We look among 8 crystals that contain tin for a density of states at the Fermi level of 0.555 states/eV per atom within 0.008 states/eV per atom, calculating one candidate after another with PBEsol in SIESTA. Known mean nearest-neighbour distances of the candidates, from earlier calculations:

```
candidate           mean nearest-neighbour distance (Å)
PtSn (NiAs type)                                  2.738
Sn9Pb (C2)                                        3.038
MgSn3 (P6_3/mmc)                                  3.247
HgSnPb2 (Cm)                                      3.156
Cu3Au3Sn2 (Pm)                                    2.707
Au3Pd3Sn2 (Pm)                                    2.731
Ag3Au3Sn2 (Pm)                                    2.902
Pt3Sn (Cu3Au type)                                2.839
```

The choice is guided by earlier results for crystals that contain tin: a larger mean nearest-neighbour distance mostly means a higher density of states at the Fermi level.

Start with PtSn: 0.368 states/eV per atom.

Too low, hence Sn9Pb, with mean nearest-neighbour distance 3.038 Å, which is larger. It gives 0.461 states/eV per atom.

Below the target, so a larger mean nearest-neighbour distance is needed: MgSn3, at 3.247 Å, gives 0.560 states/eV per atom.

This is the crystal sought. The search took three runs.